## Finding the strain along [001] under uniaxial stress that gives Fe2MoB4 (Immm) the wanted uniaxial stress

For Fe2MoB4 (Immm), we search for the strain along [001] under uniaxial stress that gives a uniaxial stress of 3.249 GPa within 0.700 GPa, calculating each setting with PBEsol in GPAW. Keep in mind that calculations are available only at -1.5, -0.75, +0.75 and +1.5 %, so the answer has to be one of these settings.

At +1.5 %, the first calculation yields 7.027 GPa. So far the result is too high. Recall that more stretching needs more tensile stress. Following that, we try -0.75 % next and obtain -3.788 GPa. Drawing a straight line through the last two results, we expect the target at about +0.71 %. The nearest setting we can use is +0.75 %, and it gives 3.625 GPa. That is within the tolerance, which ends the search after three runs.